I looked for the biaxial strain in the (001) plane at which SrO2 (Cmcm) has a volume per atom of 17.6 Å³, allowing 0.1 Å³ either way, using PBEsol in the unnamed plane-wave code. Only the settings -1, 0, +1 and +2 % can be run, and no values in between.

A first run at 0 % gave a value of 17.0 Å³.

It is known that stretching a crystal usually gives it more volume. As the value was too low, the next run used +2 %, and the result was 17.6 Å³.

As this is within the tolerance, no further runs were needed. The search took two runs in total.